We look for the biaxial strain in the (11-20) plane that gives GaN (wurtzite) a density of 5.804 g/cm³, within 0.020 g/cm³. Each run is a PBE calculation in VASP. Runs were possible at a fixed set of settings only. These were -1.2, 0, +1.2 and +2.4 %.

The search begins at 0 %, with a result of 5.909 g/cm³.
The search tries +1.2 % next and gets 5.808 g/cm³. The reason for this choice is simple. The value was too high, and stretching a crystal usually lowers its density.
That meets the target of 5.804 g/cm³, so the search is over.